# Choosing among crystals that contain vanadium by bulk modulus

Among 10 crystals that contain vanadium, which one has a bulk modulus of 87.86 GPa, to within 8.00 GPa? Each candidate is calculated in turn with SevenNet-0, using SevenNet 0.13.0.

The following table gives the volume per atom for each candidate, as found in earlier calculations.

| candidate | structure | volume per atom (Å³) |
|---|---|---|
| V6CN2 | P-31m | 10.7 |
| ZrV2 | cubic Laves | 16.6 |
| TiVO4 | Cmcm | 12.5 |
| ScNb2VB4 | P1 | 11.3 |
| TaNbV2O10 | P4 | 14.0 |
| V2CrWN4 | P-3m1 | 9.1 |
| VMnNi6 | Pmm2 | 11.1 |
| V3Ni | Pm-3n | 12.8 |
| V2MnGa2Ni3 | Pn-3m | 12.1 |
| Li2NbVO6 | R3 | 10.5 |

Previous work on crystals that contain vanadium shows that a larger volume per atom mostly comes with a lower bulk modulus, which gives us a sensible order in which to try the candidates.

For V2CrWN4, the first candidate, the calculated bulk modulus is 281.45 GPa. The result is above the target, so we move to a crystal with a larger volume per atom. We choose TaNbV2O10 (14.0 Å³), which gives 90.68 GPa. This crystal meets the requirement, so no further candidates need to be checked.